## Crystals that contain chlorine: search for a given effective electron mass

To find which of 16 crystals that contain chlorine reaches an effective electron mass of 0.371 mₑ within 0.010 mₑ, we ran LAK calculations in VASP, one candidate at a time. All calculations started from structures that had been relaxed with r2SCAN.

Earlier calculations had given the band gap for every candidate, as shown in the following table.

| candidate | structure | band gap (eV) |
|---|---|---|
| ZnCl2 | Pna2_1 | 4.88 |
| MgCl2 | Pna2_1 | 5.95 |
| K3InCl6 | Fm-3m | 4.65 |
| SrAgSCl | P4/nmm | 1.98 |
| Sr2Cl2O | Cmmm | 3.80 |
| K2ScAuCl6 | Fm-3m | 2.46 |
| MgZnCl4 | Pc | 5.45 |
| Ca6Sb3Br2Cl | P31m | 1.78 |
| Ca6P3Br2Cl | P31m | 2.51 |
| CsCuCl2 | P4/nmm | 2.09 |
| K2InAuCl6 | Fm-3m | 0.33 |
| MgZn3Cl8 | P1 | 5.12 |
| Ca6Bi3Br2Cl | P31m | 1.23 |
| K3I2Cl | P-3m1 | 4.26 |
| Cd4CCl4 | I4/mmm | 1.16 |
| Mg3ZnCl8 | P1 | 5.68 |

For crystals that contain chlorine, earlier results indicated that the effective electron mass is mostly larger where the band gap is larger. The choice was guided by this.

1. The first candidate was Ca6Bi3Br2Cl, and its effective electron mass came out as 0.250 mₑ.
2. The value was below the target. We moved to a larger band gap and took Ca6P3Br2Cl (2.51 eV), which gave 0.817 mₑ.
3. Following a straight line through the last two points, we aimed for a band gap of about 1.50 eV. The nearest remaining crystal, Ca6Sb3Br2Cl at 1.78 eV, gave 0.366 mₑ.

This was the crystal we were looking for, so the search ended after three runs.